Finding a crystal with a set longitudinal speed of sound among crystals that contain indium

Target: a longitudinal speed of sound of 2.5 km/s, with a tolerance of 0.2 km/s. Candidates: 12 crystals that contain indium. Each is calculated in turn with MACE-MPA-0 in MACE 0.3.16.

Below, each candidate appears with its mean atomic mass, which is already known.

\begin{tabular}{lrr}
\hline
candidate & structure & mean atomic mass (u) \\
\hline
VInO3 & R3c & 43 \\
GaInSb2 & P-4m2 & 107 \\
AlGaInSbAs2 & C2 & 81 \\
MgIn4CdO8 & F-43m & 52 \\
In4Au & Ccce & 131 \\
In2Au2SnSb & Amm2 & 144 \\
InAgPt6 & P4/mmm & 174 \\
Sc8AlInN10 & P-1 & 32 \\
InCuSnBi & P3m1 & 127 \\
Ga2InAs2P & I-4m2 & 73 \\
AlGa3InAs5 & C2 & 73 \\
Mg3InB & Pm-3m & 40 \\
\hline
\end{tabular}

The choice is guided by earlier results for crystals that contain indium, where a higher mean atomic mass mostly went along with a lower longitudinal speed of sound. For Ga2InAs2P, the first crystal calculated, the longitudinal speed of sound is 4.6 km/s. The value is above the target. A higher mean atomic mass is therefore sought, and InCuSnBi (127 u) is calculated next, giving 2.5 km/s. That matches the target within the tolerance. This crystal is the one we were looking for.